## Selecting a crystal by effective hole mass among crystals that contain niobium

Among 8 crystals that contain niobium, a crystal with an effective hole mass of 1.147 mₑ, within 0.050 mₑ, is sought. Each effective hole mass comes from a PBE+U calculation in SIESTA 5.4.2, done one candidate after another. For the candidates, earlier calculations provide the minimum direct gap listed here.

| candidate | minimum direct gap (eV) |
|---|---|
| Nb2Pb3O8 (C2) | 3.309 |
| NbVO5 (Pmn2_1) | 2.119 |
| NbVO5 (Cm) | 2.193 |
| Li2NbVO6 (R-3) | 1.602 |
| Nb2O5 (C2/m) | 2.677 |
| TaNbH2O6 (R3) | 2.833 |
| Li2NbBiO6 (R-3) | 1.173 |
| TaNb2VO10 (Pm) | 2.033 |

In earlier results for crystals that contain niobium, crystals with a larger minimum direct gap mostly show a smaller effective hole mass, and the candidates are chosen accordingly. Starting with Nb2O5, the effective hole mass comes out as 1.942 mₑ. Nb2Pb3O8 follows, as its minimum direct gap of 3.309 eV is larger and the last result was too high. The result is 1.152 mₑ. This matches the target of 1.147 mₑ within the tolerance, and after two runs the crystal sought has been found.